The shear strain between [001] and [110] required for SrSe (rock salt) to have a minimum direct gap of 2.56 eV, within a tolerance of 0.01 eV, is found through a series of PBE calculations in GPAW. Before these calculations, the structures had been relaxed using PBEsol. Calculations are available only at the settings 0, +2.25, +4.5 and +6.75 %.

The search begins at +4.5 %, where the result is 2.63 eV. This value is too high, and a single run does not show which direction to take, so a second run is made at +6.75 %. It gives 2.57 eV. The setting +6.75 % satisfies the target, giving 2.57 eV. In total, two runs were made.